# The effective hole mass of HfSnS3O (Cm) as a function of the strain along [010] under uniaxial stress

For HfSnS3O (Cm), we look for the strain along [010] under uniaxial stress that brings the effective hole mass to 0.983 mₑ, allowing a tolerance of 0.010 mₑ. Each run is a PBE calculation in VASP 6.6.1. Keep in mind that runs are possible at 0, +1.2, +2.4 and +3.6 % and at no other settings.

At +1.2 %, the first calculation yields 1.053 mₑ. Since the result is too high and one run does not show which way to move, a second run follows at 0 %. It yields 0.984 mₑ. With this, the target of 0.983 mₑ is met within the tolerance, and we stop.